### Searching among crystals that contain potassium for a chosen effective electron mass

Using VASP with PBEsol, we calculate the effective electron mass of 11 crystals that contain potassium one at a time, until one reaches 0.24 mₑ within 0.03 mₑ.

From earlier calculations, the minimum direct gap of each candidate is already known. The values are listed below.

| candidate | minimum direct gap (eV) |
|---|---|
| KBaF3 (cubic perovskite) | 4.4 |
| CsKPb2Br6 (P4/mmm) | 1.4 |
| K5CuSe3 (P-62m) | 0.6 |
| K2MgH2F2 (I4/mmm) | 4.7 |
| KCuH2O2 (C2) | 2.4 |
| K2Se (antifluorite) | 2.3 |
| KZr2BiO6 (I-42m) | 2.4 |
| KSr2AsBr2 (P-6m2) | 0.6 |
| KSbF6 (Fm-3m) | 5.4 |
| K2NaGaAs2 (Ibam) | 0.9 |
| K2SnBr6 (P2_1/c) | 1.7 |

Earlier results for crystals that contain potassium show that those with a larger minimum direct gap mostly have a larger effective electron mass. We use this to guide the choice of candidates.

1. The calculation for KSbF6 comes first and gives 1.11 mₑ.
2. The result is above the target. We therefore choose a candidate with a smaller minimum direct gap, namely K5CuSe3 at 0.6 eV, and obtain 0.24 mₑ.

Since this falls within the tolerance, this crystal is the answer, found after two runs.